## Search over biaxial strain in the (10-10) plane for a target volume per atom of SiC (P6_3mc)

For SiC (P6_3mc), the biaxial strain in the (10-10) plane is varied until the volume per atom comes to 10.166 Å³ within 0.010 Å³. Method: PET-MAD-S 1.6+D3(BJ), program: UPET. Runs are possible only at the following settings: -1.5, -1, -0.5 and 0 %.

The first run is made at −1.5 %. Result: 9.995 Å³.

Result so far: too low. It is known that stretching a crystal usually gives it more volume. Accordingly, −1 % was run next and gave 10.077 Å³.

By a straight line through the two latest results, the target lies at about −0.46 %. The run at −0.5 %, nearest to it, gives 10.160 Å³.

This meets the target of 10.166 Å³ within the tolerance. No further runs were made.